Target: a density of 5.990 g/cm³ ± 0.010 g/cm³ for MoSeS (P6_3mc). Parameter varied: biaxial strain in the (0001) plane. Method: PET-MAD-S 1.6+D3(BJ), UPET. No setting other than -1, 0, +1 and +2 % can be used in the runs.

At +1 % the first result is 5.901 g/cm³.

At this stage the result is too low, and stretching a crystal usually lowers its density. Setting -1 % is therefore run next. It gives 6.081 g/cm³.

The last two runs, joined by a straight line, place the target at about 0.0 %. At 0 %, the nearest setting available, the result is 5.989 g/cm³.

With this result inside the tolerance, the search is concluded.

Each of the runs described is set out in the table that follows, in the order performed.

| strain (%) | density (g/cm³) |
|---|---|
| 1 | 5.901 |
| -1 | 6.081 |
| 0 | 5.989 |